Finding the pressure that gives MgO (rock salt) a wanted volume per atom

The task: find the pressure at which MgO (rock salt) has a volume per atom of 9.29 Å³, to within 0.02 Å³. Each run is a PBE calculation in GPAW. Only the settings 0, 1.5, 3, 4.5 and 6 GPa are available for runs.

At 0 GPa, the first result is 9.63 Å³. The current value is too high. Since pressure lowers the volume per atom, we choose 3 GPa, and the result is 9.44 Å³.

A straight line through the last two runs reaches the target at about 5.4 GPa. The nearest available setting is 6 GPa, which gives 9.28 Å³. That is close enough to 9.29 Å³, so we stop.